## Looking among crystals that contain gallium for one with a given elastic constant C13

The aim is to find, among 11 crystals that contain gallium, a crystal whose elastic constant C13 is 38.87 GPa to within 2.00 GPa. Each candidate is calculated in turn with MACE-MPA-0 using MACE 0.3.16. Here are the values of mean nearest-neighbour distance for the candidates, all from earlier calculations:

| candidate | structure | mean nearest-neighbour distance (Å) |
|---|---|---|
| GaInN2 | P3m1 | 2.0143 |
| Ga3Sb2As | I-4m2 | 2.6022 |
| Al6GaBiAs6 | R3m | 2.4908 |
| LuGaO3 | R3 | 2.0359 |
| GaCuC2O6 | R-3 | 1.4738 |
| Mg2Ga3InO8 | R-3m | 2.0228 |
| AlGa8Ni6 | R-3 | 2.4436 |
| Ga4InSb5 | I-4 | 2.7035 |
| Ga5InAs4P2 | R3 | 2.4442 |
| GaCuSiSnO6 | R3 | 1.8880 |
| Al2Ga2Sb3As | P-4m2 | 2.6232 |

In earlier results for crystals that contain gallium, those with a larger mean nearest-neighbour distance have mostly had a lower elastic constant C13, and this guides the choice here. Starting with Al6GaBiAs6, the calculation gives 43.53 GPa. The result is too high, so a crystal whose mean nearest-neighbour distance is larger comes next. That is Al2Ga2Sb3As (2.6232 Å), which gives 42.79 GPa. That is too high, so the next candidate should have a mean nearest-neighbour distance that is larger: Ga4InSb5, with 2.7035 Å. It gives 37.94 GPa. Since this meets the target value 38.87 GPa, the search is finished.